The task is to pick from 13 crystals of space group P4/mmm one whose volume per atom is 10.467 Å³, to within 0.500 Å³. I run r2SCAN calculations in the unnamed code for one candidate after another. For every candidate the mean atomic mass is known beforehand:

| candidate | mean atomic mass (u) |
|---|---|
| LiMgPt6 | 150.2 |
| TiIr2W | 154.0 |
| AlMo3 | 78.7 |
| Li5HfAs2N | 41.9 |
| TaW2Mo3 | 139.4 |
| SrZrAl2O6 | 32.9 |
| Hf3TiO8 | 59.3 |
| Ba2SrZr3O9 | 52.0 |
| NaSc2CuTe4 | 85.9 |
| LaYGa2O6 | 46.3 |
| BaPd2As2 | 100.0 |
| Al2CoNi | 42.9 |
| TiTaRu2 | 107.7 |

Among crystals of space group P4/mmm, a higher mean atomic mass has mostly gone with a larger volume per atom in earlier results, and this guides my choice. I begin with NaSc2CuTe4 and get a volume per atom of 25.665 Å³. Too high. I move to a lower mean atomic mass and choose Li5HfAs2N (41.9 u), which gives 14.921 Å³. The result is above the target. Next I try SrZrAl2O6, whose mean atomic mass is lower (32.9 u), and obtain 10.008 Å³. This crystal meets the requirement, and the search ends.